Search for a given transverse speed of sound among crystals that contain gallium

Which of 13 crystals that contain gallium has a transverse speed of sound of 1.548 km/s, within a tolerance of 0.080 km/s? To answer this, the transverse speed of sound is computed for each candidate in turn with MACE-MPA-0 in MACE.

Earlier calculations provide the volume per atom of each candidate, as listed in the following table.

| candidate | structure | volume per atom (Å³) |
|---|---|---|
| ScAlGa2O6 | P-6m2 | 10.912 |
| Ga3In2As5 | C2 | 26.080 |
| Al2Ga3InN6 | Cm | 11.982 |
| AlGa3In2As3P3 | Cm | 24.036 |
| YAlGaN3 | Cm | 13.028 |
| GaFe2Si | P-6m2 | 14.011 |
| Mn2GaAgTe4 | I-42m | 32.162 |
| Al2Ga3InAs3N3 | P31m | 17.123 |
| GaPt7 | Fm-3m | 15.460 |
| Ca2GaAgTe4 | I-42m | 38.639 |
| AlGaSbP | Pmm2 | 24.826 |
| AlGa3In4N8 | P3m1 | 13.760 |
| Li3AlGa2O6 | Cm | 10.987 |

For crystals that contain gallium, the transverse speed of sound has been found in most cases to decrease as the volume per atom increases, which informs the selection of the next candidate.

The search begins with AlGa3In2As3P3, for which the calculation gives 2.708 km/s.

As the result is too high, Ca2GaAgTe4 is chosen next, its volume per atom of 38.639 Å³ being larger. It produces 1.191 km/s.

Joining the last two results by a straight line indicates a volume per atom of roughly 35.202 Å³ for the target. The nearest remaining candidate is Mn2GaAgTe4 (32.162 Å³), which gives 1.586 km/s.

Accordingly, this is the crystal sought, and no further candidates need to be examined.